Sought is the one among 10 crystals that contain magnesium whose minimum direct gap equals 1.08 eV within 0.08 eV. Each candidate is calculated in turn with PBEsol using the unnamed plane-wave code. The table below lists the formation energy of each candidate, taken from earlier calculations.

| candidate | structure | formation energy (eV/atom) |
|---|---|---|
| SrMgO2 | P4/mmm | -2.45 |
| Mg3ZnSe4 | P-43m | -1.07 |
| MgZrN2 | P3m1 | -1.39 |
| Mg2Zn3CdO6 | Cm | -1.77 |
| Mg2Cd3Te3Se2 | Cm | -0.67 |
| MgInAsSe | R3m | -0.65 |
| MgHfAl2O6 | R3 | -3.11 |
| Ba2MgAs2 | Cmc2_1 | -1.06 |
| Mg2GaAgTe4 | I-42m | -0.51 |
| Mg2ScTaO6 | P4/mmm | -2.56 |

Earlier results for crystals that contain magnesium show that those with a higher formation energy mostly have a smaller minimum direct gap. This guides the choice of candidates.

1. The first candidate is MgZrN2, with a minimum direct gap of 2.93 eV.
2. Since the result is too high, the next candidate has a higher formation energy. MgInAsSe, with -0.65 eV/atom, gives 0.53 eV.
3. Next is Mg2Cd3Te3Se2, with a formation energy of -0.67 eV/atom, closest among the remaining candidates to the estimate of -0.82 eV/atom from a straight line through the last two results. It gives 1.07 eV.

With this crystal found, the search is complete after three runs.